**Searching crystals of space group Imm2 for a target formation energy**

We seek a crystal among 9 crystals of space group Imm2 with a formation energy of −1.40 eV/atom, within 0.06 eV/atom. The formation energy is computed for one candidate at a time. The calculations use PBE in Quantum ESPRESSO. From earlier calculations we have the following mean nearest-neighbour distances.

| candidate | mean nearest-neighbour distance (Å) |
|---|---|
| Zn3Te2Se | 2.5511 |
| AlWN2 | 2.1362 |
| AlGaInN3 | 2.0880 |
| Na2LiN3O6 | 1.5543 |
| ZrTiPb2O6 | 2.0437 |
| ZrHf2CN2 | 2.2767 |
| TaNbBi2 | 2.8851 |
| MnCrTe2 | 2.8216 |
| VMo3Si4Ge4 | 2.6228 |

We limit the rule to crystals of space group Imm2. For these, earlier results show that a larger mean nearest-neighbour distance mostly means a higher formation energy. The next candidate is chosen accordingly.

We start with ZrTiPb2O6. The result is −2.36 eV/atom. Too low. The next candidate needs a larger mean nearest-neighbour distance. We take Zn3Te2Se, at 2.5511 Å. The result is −0.53 eV/atom. The last two results define a straight line. It reaches the target at a mean nearest-neighbour distance of roughly 2.3099 Å. The nearest candidate left is ZrHf2CN2, at 2.2767 Å, which gives −1.54 eV/atom. Final step: no candidate qualifies. The results so far call for a mean nearest-neighbour distance between 2.2767 Å and 2.5511 Å. The search rule points to the same range. None of the candidates not yet tried lies there. Of all three runs, the closest result was −1.54 eV/atom, for ZrHf2CN2.